This section identifies which of 10 crystals of four elements reaches a density of 5.8 g/cm³ to within 0.3 g/cm³. Each candidate is calculated in turn with PET-OMat-S in UPET 0.3.1.

The candidates and their known mean atomic mass are as follows.

```
candidate    structure  mean atomic mass (u)
Hf3TaSiGe           C2                   136
Hf3TiZnAu           Cm                   141
Ti2Al3IrRu4       P4mm                    77
ZnGa2GeN4        I-42m                    42
Ti3MoCN           Imm2                    44
MnFe2Ni2Pd3       Amm2                    75
VCo2Pd2Ge        P-6m2                    76
GaB3As2N2          R3m                    35
Ni2Ru2Si3Ge         Pm                    60
Al3GaAsP3           Cm                    40
```

Among crystals of four elements, a higher mean atomic mass mostly goes with a higher density, according to earlier results. The search uses this trend.

The first candidate is Hf3TiZnAu, with a calculated density of 12.1 g/cm³. The value is too high. We therefore turn to Ni2Ru2Si3Ge, whose mean atomic mass is lower at 60 u, and obtain 7.4 g/cm³. This is above the target, so a crystal with a lower mean atomic mass is next: Al3GaAsP3, with 40 u. It gives 3.1 g/cm³. The linear estimate from the last two results places the target near a mean atomic mass of 53 u. The closest remaining candidate is Ti3MoCN, at 44 u, which yields 5.7 g/cm³. It is the crystal that was looked for, and the search ends here.